## Finding the pressure that gives CsLuMn2O6 (P-6m2) a wanted density

The aim is to find the pressure at which CsLuMn2O6 (P-6m2) has a density of 6.62 g/cm³, to within 0.02 g/cm³. Runs are made with PBE in VASP. Only the following settings can be run: 0, 1.5, 3 and 6 GPa.

We start at 0 GPa and obtain 6.50 g/cm³. The value so far is too low. Since pressure raises the density, the next setting should lie on the side that corrects this, so the next run uses 1.5 GPa. It gives 6.62 g/cm³. That is close enough to the target 6.62 g/cm³, and the search ends after two runs.